There are 13 crystals that contain boron to choose from. We want one whose volume per atom is 11.5 Å³, within 0.6 Å³, and we calculate one candidate at a time with PBEsol+D3 in SIESTA.

The mean atomic mass of every candidate is known beforehand and is shown below.

```
candidate	structure	mean atomic mass (u)
SiBPN4	R3	17.99
LaB2BrO4	P-1	38.05
AlBN2	P-4m2	16.45
AlB3P4	P-43m	22.91
GaAg2BTeSe3	P1	82.60
Ga3BAs4	P-43m	64.96
BP	zinc blende	20.89
Al2BP3	P3m1	26.28
B4Sb3As	I-42m	60.43
Al3BAs4	P-43m	48.93
MgB2I8	P-3m1	96.47
GaAg2BTe3Se	P1	94.76
In6BAs7	R3m	87.44
```

We can make use of earlier results for crystals that contain boron. In those, the mean atomic mass and the volume per atom mostly rise together, so a higher mean atomic mass points to a larger volume per atom. We start the search with AlB3P4 and obtain 13.8 Å³. The value is above the target. We therefore choose SiBPN4, which has a lower mean atomic mass of 17.99 u, and obtain 11.9 Å³. The result lies within the tolerance, so we have found the crystal we wanted after two runs.